The task here is to find the biaxial strain in the (0001) plane at which SrZrN2 (R-3m) has a mean nearest-neighbour distance of 2.386 Å, allowing 0.002 Å either way. The calculations use r2SCAN in VASP 6.6.1. I can only run the calculation at the following settings: 0, +1.2, +2.4 and +3.6 %.

I begin at 0 %, which gives 2.370 Å. My result is too low at this point. Since stretching a crystal usually moves its atoms apart, the next setting should be +1.2 %. It gives 2.385 Å. I have reached the target of 2.386 Å: +1.2 % gives 2.385 Å, and the search needed two runs.